## Cs2TiCl6 (Fm-3m): finding the pressure that gives the wanted band gap

At which pressure does the band gap of Cs2TiCl6 (Fm-3m) come to 2.13 eV, within 0.01 eV? We run PBEsol calculations in Quantum ESPRESSO 7.5 to find out. We restrict the search to 0, 1.5, 3, 4.5 and 6 GPa, since the setup allows runs at these settings only.

At 0 GPa, the first calculation yields 2.25 eV. At the outermost setting the first run gives a value that is too high. The remaining candidates all lie on one side, and the next run, with 1.5 GPa, gives 2.19 eV.

A straight line through the last two runs reaches the target at about 3.0 GPa. The nearest available setting is 3 GPa, and it gives 2.16 eV. Drawing a straight line through the last two results, we expect the target at about 4.5 GPa. The closest setting we can use is 4.5 GPa, which gives 2.13 eV. This is within the tolerance, so the search ends.